The task is to find the strain along [0001] under uniaxial stress at which the mean nearest-neighbour distance of Be (hcp) reaches 2.2460 Å, within 0.0030 Å. This is answered by calculations with optB88-vdW in VASP. Calculations can be carried out only at the following settings: -2.4, -1.2, 0, +1.2 and +2.4 %.

Starting at -2.4 %, the calculation gives 2.1807 Å.

The result so far is too low, and since stretching a crystal usually moves its atoms apart, the setting -1.2 % is the appropriate next step. It gives 2.1968 Å.

A linear estimate from the last two results places the target at about +2.5 %. The closest setting available, +2.4 %, gives 2.2476 Å.

This lies within the tolerance of the target value, and no further runs are needed.